The aim is a minimum direct gap of 1.306 eV (tolerance 0.004 eV) for Al2Ga2AsP3 (Amm2), to be reached by adjusting the shear strain between [001] and [010]. All runs are carried out with VASP at the PBEsol level. The available settings are restricted to 0, +1.8, +3.6 and +5.4 %.

Starting at +5.4 %, the calculation yields 1.097 eV. At the outermost setting used in the first run, the value came out too low, which leaves only the settings on one side. Of these, +1.8 % is taken next and gives 1.308 eV. The tolerance is met, and no further runs are needed. In all, two runs were made. Interpolating between the runs, a value of exactly 1.306 eV is expected at about +1.83 %.